Calculations with PET-OMAD-S in UPET were used to find the share of Pt replaced by Cu that brought the Poisson's ratio of Pt (fcc) to 0.349, within 0.003. We could run the calculations at 0, 25, 50, 75 and 100 %, and at no other settings.

The first run, at 75 %, gave 0.354. Since the value was too high and one run gave no direction, the next run was placed at 25 %. Result: 0.358. The last step went the wrong way, so the next run was at 100 %, on the other side. It gave 0.347. This result was close enough to the target of 0.349, within the tolerance, and the search was finished. An interpolation between the runs put the exact value of 0.349 at about 92.9 %.